Biaxial strain in the (001) plane needed to reach a target strain normal to the plane in HfO2 (P2_1/c)

At which biaxial strain in the (001) plane does the strain normal to the plane of HfO2 (P2_1/c) reach 1.5 %, within 0.1 %? This is answered here by calculations with PBE in VASP. The runs were limited to -1.5, -0.75, +0.75 and +1.5 %, and any answer has to be chosen from among these settings.

A first calculation at +0.75 % yields -0.7 %. The value so far is too low. Since a crystal that is stretched in a plane usually gets thinner across it, the next setting to try is -1.5 %, which gives 1.4 %. This is within the tolerance, so the search ends here.